At what strain along [010] under uniaxial stress does SiGeO4 (Cmmm) reach a volume per atom of 9.117 Å³, to within 0.010 Å³? Calculations with optB88-vdW in CP2K answer this. We can run calculations at 0, +1, +2 and +3 % and at no other settings.

Starting at 0 %, the result is 8.881 Å³.

The current value is too low. It is known that stretching a crystal usually gives it more volume, so +2 % is the sensible next step. The run at +2 % gives 9.035 Å³.

The linear estimate based on the last two results is about +3.1 %, so the next run is at +3 %, the nearest available setting. It gives 9.115 Å³.

The result lies within the tolerance, which ends the search after three runs.

All of the runs above are collected in the following table, in the order in which they were made.

```
strain (%)  volume per atom (Å³)
0                          8.881
2                          9.035
3                          9.115
```